### Tuning the band gap of Ba2ZrPbO6 (Fm-3m) by biaxial strain in the (111) plane

This section records a search for the biaxial strain in the (111) plane at which the band gap of Ba2ZrPbO6 (Fm-3m) equals 2.223 eV to within 0.020 eV. All runs used PBEsol in VASP 6.6.1. My runs can be set up at -1.5, -0.75, 0, +0.75 and +1.5 % and nowhere else.

At 0 %, the first run gives 2.341 eV.

That is too high, and one run does not show which way to go, so I made a second run at +1.5 %. It gives 2.115 eV.

Drawing a straight line through the last two points puts the target at about +0.78 %. At +0.75 %, the closest available setting, the result is 2.230 eV.

That result lies close enough to the target of 2.223 eV, and the search stops after three runs.

The runs described above are listed below in chronological order.

```
strain (%)	band gap (eV)
0	2.341
1.5	2.115
0.75	2.230
```